Setting the mean nearest-neighbour distance of ScN (rock salt) by share of Sc replaced by Zr

Calculations with MACE-MPA-0 in MACE are used to locate the share of Sc replaced by Zr at which the mean nearest-neighbour distance of ScN (rock salt) equals 2.3039 Å to within 0.0020 Å. Runs are available only at 0, 12.5, 50, 75 and 100 %.

A first calculation at 0 % yields 2.2582 Å. The first result, obtained at the outermost setting, is under the target. All remaining settings therefore lie in one direction, and the next run, with 50 %, gives 2.2711 Å. The change was in the right direction but too small. Going further, to 75 %, gives 2.2912 Å. A straight line through the last two runs reaches the target at about 91 %. The nearest available setting, 100 %, gives 2.3048 Å. This is within the tolerance, and the search ends.